## Search over biaxial strain in the (001) plane for a target density of Ga3AlAs4 (Pm)

The question addressed is at which biaxial strain in the (001) plane the density of Ga3AlAs4 (Pm) reaches 4.682 g/cm³, within 0.010 g/cm³. This is answered by GFN1-xTB calculations in tblite. Calculations can be carried out only at the following settings: -2, -1, 0, +1 and +2 %.

A first run was made at 0 %, giving 4.752 g/cm³.

With the value so far being too high, the search is moved towards +2 %, because stretching a crystal usually lowers its density. This run gives 4.606 g/cm³.

Drawing a straight line through the last two results gives about +1.0 % for the target. At +1 %, the nearest setting available, 4.675 g/cm³ was found.

As the target is reached within the tolerance, the search is stopped. Three runs were made in all.